# SnSiO4 (P2_1/c): adjusting biaxial strain in the (001) plane to obtain a required band gap

For SnSiO4 (P2_1/c), the question is which biaxial strain in the (001) plane yields a band gap of 4.39 eV, within 0.03 eV. The answer is sought through GLLB-SC calculations performed with GPAW. The structures used here are those obtained from an earlier relaxation with r2SCAN. The runs were restricted to -2.4, -1.2, 0, +1.2 and +2.4 %, and no other settings can be evaluated.

The run at 0 % returns 4.48 eV. A second run is needed to find the direction, the first value being too high. It is made at +1.2 % and gives 4.33 eV. Between 0 % and +1.2 %, two neighbouring settings, the result passes through the target of 4.39 eV. Neither setting, however, gives a value within the tolerance, so the search finds no match. The nearest value is 4.33 eV, obtained with +1.2 %. Interpolating linearly gives an estimate of about +0.7 % for the target.